Which of 9 films with (100) faces that contain oxygen has a work function of 2.750 eV, within 0.100 eV? The candidates were calculated one at a time with PBE in the unnamed code to answer this. The following table gathers the mean nearest-neighbour distance of the candidates, taken from earlier calculations.

| candidate | crystal structure | film | mean nearest-neighbour distance (Å) |
|---|---|---|---|
| IrO2(100) | P4_2/mnm | 9.1 Å | 1.963 |
| RuWO4(100) | Cmmm | 10.2 Å | 1.928 |
| Ba2PdO3(100) | Immm | 7.7 Å | 2.190 |
| VTeO(100) | Cmmm | 9.6 Å | 2.111 |
| TiVO4(100) | I-4m2 | 5.7 Å | 1.846 |
| Ba6Sr4Pd5O15(100) | – | 10 Å, Sr at the surface | 2.202 |
| Sr4As2O(100) | I4/mmm | 12.2 Å | 2.742 |
| CaCoCu4O6(100) | – | 8 Å, Ca at the surface | 1.922 |
| Ba6Pd5Pb4O15(100) | – | 10 Å, Pb at the surface | 2.198 |

The choice of candidates was guided by a trend seen earlier for films with (100) faces that contain oxygen: where the mean nearest-neighbour distance is larger, the work function is mostly smaller.

1. The first calculation, for TiVO4(100), gives a work function of 4.706 eV.
2. Since the result lies above the target, the next candidate has a larger mean nearest-neighbour distance. It is Ba6Sr4Pd5O15(100), at 2.202 Å, and it gives 2.824 eV.

That matches 2.750 eV within the tolerance, so this crystal is the one being looked for.